### Matching a target maximum zone-centre phonon frequency without LO shift within a set of crystals that contain gallium

We want to find, among 12 crystals that contain gallium, one whose maximum zone-centre phonon frequency without LO shift is 354.51 cm⁻¹ to within 9.00 cm⁻¹. Each candidate is calculated in turn with GFN1-xTB in tblite 0.8.0. We start from the volume per atom of each candidate, which earlier calculations provide, as shown in the following table.

```
candidate   structure  volume per atom (Å³)
GaIn5SbP5        Pmm2                  26.7
Al4GaBiAs4        R3m                  24.6
Al3Ga3P5N        Pmm2                  20.3
Ga4SbAsP2          Cm                  24.3
Ga4InAs2P3         Cm                  23.3
Ga2InBAs4          Pm                  21.2
Ga5InAs3P3       P3m1                  23.5
Al5GaSbP5          Cm                  22.1
AlGa6As5P2         Cm                  23.2
Al3GaBiAs3        R3m                  25.8
Al3Ga2As4P        R3m                  22.3
Ga3SbN4            Pm                  13.3
```

Among crystals that contain gallium, a larger volume per atom has mostly gone together with a lower maximum zone-centre phonon frequency without LO shift in earlier results. We use this to choose the next candidate.

A first calculation for Al5GaSbP5 gives a maximum zone-centre phonon frequency without LO shift of 418.81 cm⁻¹. Because the result is too high, we choose Al4GaBiAs4 next, whose volume per atom of 24.6 Å³ is larger. Its value is 319.77 cm⁻¹. Fitting a straight line through the two most recent results gives a volume per atom of about 23.7 Å³, and the nearest remaining candidate, Ga5InAs3P3 at 23.5 Å³, yields 355.95 cm⁻¹. That does it: Ga5InAs3P3 comes out at 355.95 cm⁻¹, within the tolerance of the target, after three runs altogether.